The biaxial strain in the (001) plane at which ScTaO4 (P2/c) attains a specified mean nearest-neighbour distance

The mean nearest-neighbour distance of ScTaO4 (P2/c) is to be brought to 1.9490 Å, within 0.0010 Å, by adjusting the biaxial strain in the (001) plane. All runs use PBEsol in the unnamed plane-wave code. Results can be obtained at -4.5, -3, -1.5 and 0 %. Intermediate or additional settings are not available.

At 0 %, the initial calculation yields 1.9511 Å. At this stage the result is too high. It is known that stretching a crystal usually moves its atoms apart. The search therefore moves to -1.5 %, where the value is 1.9463 Å. Although the target of 1.9490 Å lies between the results for the neighbouring settings -1.5 % and 0 %, neither is within the tolerance. The closest result belongs to 0 %, namely 1.9511 Å. By linear interpolation, the target would be reached at approximately -0.7 %.